Our target is a volume per atom of 21.842 Å³, with a tolerance of 0.400 Å³, somewhere among 15 crystals of space group C2/m. We calculate the candidates one by one with PBE+D3(BJ) in VASP 6.6.1.

The following table gives the known mean atomic mass of each candidate.

| candidate | mean atomic mass (u) |
|---|---|
| As2Se2S | 67.97 |
| NbPtTe4 | 133.06 |
| BiSbTeSe2 | 123.26 |
| TiSn4S10 | 56.22 |
| CrNiO4 | 29.11 |
| Zr4HfSn3S16 | 58.85 |
| Nb2PdS6 | 53.84 |
| Hf3TeSe2S3 | 101.91 |
| ZrSn2Se6 | 89.16 |
| LiBiCl4 | 59.62 |
| AuBiCl4 | 91.29 |
| Sc4Te4SeS | 80.13 |
| Pt4SnSe10 | 112.58 |
| GaCl3 | 44.02 |
| Li2As3 | 47.73 |

Earlier results for crystals of space group C2/m show that those with a higher mean atomic mass mostly have a larger volume per atom. This guides which candidate to try next.

First up is Nb2PdS6, with a result of 18.445 Å³. That is too low, so the next candidate has a higher mean atomic mass: Sc4Te4SeS, with 80.13 u. It gives 25.077 Å³. A linear estimate based on the last two results points to a mean atomic mass of about 67.31 u. The nearest candidate still available is As2Se2S, with 67.97 u. It gives 22.056 Å³. Since this matches 21.842 Å³ within the tolerance, the search ends with this crystal.